Among crystals that contain carbon, a crystal with the wanted formation energy

We are looking among 16 crystals that contain carbon for one with a formation energy of 0.591 eV/atom, to within 0.060 eV/atom. Each candidate is calculated separately with rev-vdW-DF2 in CP2K.

For each candidate, the volume per atom is known from earlier calculations and is given in the following table.

```
candidate	structure	volume per atom (Å³)
TaSiC2	P3m1	12.26
Si4GeSn2C5	P3m1	14.19
Ca2CdC3N6	C2/m	14.22
Ta3InC	Pm-3m	16.25
GeSn2C	P-4m2	23.01
Si4Ge2PbC3	R3m	15.59
PbC3	P-4m2	12.19
Ge3C	R3m	18.11
TaWCN	Cm	10.63
Ta3NbC2	C2/m	13.83
V2WMo2C5	R-3m	9.87
HfSi4Ge2C3	R3m	14.75
Si3Ge4C	Pm	19.29
Si2SnC	Cm	17.82
AuCSN	R3m	21.08
GeSn5C4	P3m1	19.06
```

A useful guide for crystals that contain carbon: in earlier results, a larger volume per atom mostly came with a higher formation energy. We choose candidates with this in mind. The first candidate is TaWCN. Its formation energy comes out as -0.802 eV/atom. That is too low, so next we take a crystal with a larger volume per atom: GeSn5C4, whose volume per atom is 19.06 Å³. It gives 0.842 eV/atom. Fitting a straight line to the last two results gives an estimated volume per atom of 17.77 Å³. Si2SnC, at 17.82 Å³, is the best match left. It yields 0.351 eV/atom. A straight line through the last two results puts the target at a volume per atom of about 18.43 Å³. Of the candidates left, Ge3C comes nearest (18.11 Å³), and it gives 0.574 eV/atom. That is within the tolerance, so this is the crystal we were looking for.